## Finding the strain along [010] under uniaxial stress that gives Al2GaInSb3As (Pm) a chosen density

For Al2GaInSb3As (Pm), a density of 4.853 g/cm³ is targeted, with a tolerance of 0.005 g/cm³. The strain along [010] under uniaxial stress is varied, and each setting is calculated with r2SCAN in VASP 6.6.1. The available runs cover the settings -2, -1, 0, +1 and +2 %. No other setting can be run.

Starting at 0 %, the calculation returns 4.875 g/cm³.

The value obtained so far was too high. It is known that stretching a crystal usually lowers its density. The next run therefore used +1 %, on the side this points to. It gave 4.850 g/cm³.

This result lies within the tolerance, so the search ends here.

Between the runs, the value 4.853 g/cm³ is crossed at about +0.88 %, according to interpolation.